Which of 9 crystals of three elements has an effective hole mass of 0.444 mₑ, to within 0.060 mₑ? We calculate the effective hole mass for one candidate at a time, using PBE in VASP 6.6.1. We start from what earlier calculations have already established, namely the band gap of each candidate, given in the table that follows.

```
candidate         structure  band gap (eV)
ZrGeO4              P-42_1m          2.338
Rb3Au3Sb2              R-3m          1.208
RbSb2S4                 P-1          1.351
TiSiC2                   Cm          0.995
Ga2HgTe4                I-4          0.649
NbAlC2               P6_3mc          0.572
ZrSi3O8                C2/m          3.014
Ga7AsP6                Imm2          1.276
HfSnO3     cubic perovskite          1.795
```

To guide the choice, we use what earlier results for crystals of three elements show, namely that a larger band gap usually comes with a larger effective hole mass.

1. Beginning with Ga7AsP6, we find 0.197 mₑ.
2. That falls short, so we pick a candidate with a larger band gap, namely HfSnO3 (1.795 eV), which yields 0.405 mₑ.

The result meets the condition, so this is the crystal sought, found after two runs.